This memo tracks a search on TaNbC (P3m1). The share of Nb replaced by Hf is varied until the lattice parameter a is 3.1123 Å within 0.0007 Å. All runs use PET-OMAD-S in UPET. We can run at 0, 11.11, 16.67 and 25 % and at no other setting.

We begin at 0 % and get 3.1054 Å. The first run used a setting at the end of the range. Its result was too low. Only settings on one side remain. The next run uses 16.67 %. It gives 3.1153 Å. A straight line through the last two runs reaches the target at about 11.6 %. The nearest available setting is 11.11 %. It gives 3.1119 Å. This falls within the tolerance, and the search is done.

Table of all runs, in the order performed:

| share replaced (%) | a (Å) |
|---|---|
| 0 | 3.1054 |
| 16.67 | 3.1153 |
| 11.11 | 3.1119 |